### Finding the pressure that gives AlH3 (R-3c) a chosen minimum direct gap

Which pressure gives AlH3 (R-3c) a minimum direct gap of 5.012 eV, to within 0.030 eV? G0W0@PBE runs in VASP 6.6.1 settle this. Relaxation of the structures was done first, with PBE. The accessible settings are limited to 0, 1.5, 3 and 4.5 GPa.

The search starts at 0 GPa, which gives 4.395 eV. The value from the first run, taken at an end of the range, is too low. This leaves the settings on one side only, and 1.5 GPa comes next, giving 4.685 eV. By a straight line through the last two points, the target lies at about 3.2 GPa. 3 GPa is nearest and gives 4.888 eV. The last two runs give a linear estimate of about 3.9 GPa. At 4.5 GPa, the nearest available setting, the result is 5.030 eV. The result is close enough to 5.012 eV, and the search is complete after four runs.

Every run made so far is collected below, earliest first.

```
pressure (GPa)  minimum direct gap (eV)
0                                 4.395
1.5                               4.685
3                                 4.888
4.5                               5.030
```